GePb2C (R3m): the strain along [0001] under uniaxial stress for a given Fermi velocity

This search looks for the strain along [0001] under uniaxial stress that gives GePb2C (R3m) a Fermi velocity of 5.46 ×10⁵ m/s ± 0.02 ×10⁵ m/s. The runs are made with r2SCAN in VASP. Results can be obtained at -1.5, -0.75, 0, +0.75 and +1.5 % only.

The search starts at 0 %. The result is 5.65 ×10⁵ m/s. The value is too high. A single run gives no direction, so the next try is at −1.5 %. The result is 5.47 ×10⁵ m/s. This meets the target of 5.46 ×10⁵ m/s. The search took two runs.